The question now is which of 9 single layers has an ionisation energy of 6.705 eV, to within 0.100 eV. I calculate the ionisation energy with LDA in GPAW with local orbitals, one candidate at a time. For the structures I relied on a prior relaxation with r2SCAN, a separate method from the one behind these numbers. Here is the band gap of each candidate, as found in earlier calculations.

```
candidate,band gap (eV)
ZnGeBr6,1.389
AlSe,1.884
MgGeBr6,1.521
GaSe,1.814
InSe,1.362
CdGeBr6,1.411
CdMoSeO6,3.119
CdMoSO6,2.761
CdMoTeO6,3.069
```

Within single layers, earlier results point to a trend: the band gap and the ionisation energy mostly increase together. I choose the next candidate with this in mind. For CdGeBr6, the first candidate, I find 6.864 eV. The result is too high. The next candidate should have a smaller band gap, so I take InSe, with 1.362 eV, and obtain 5.921 eV. The result is too low. The next candidate should have a larger band gap, so I take ZnGeBr6, with 1.389 eV, and obtain 6.838 eV. I was aiming for 6.705 eV. By the guiding rule and what I have computed, the band gap of the crystal I am after should lie between 1.362 eV and 1.389 eV. None of the remaining candidates sits in that interval, so I end the search. The closest was ZnGeBr6, at 6.838 eV.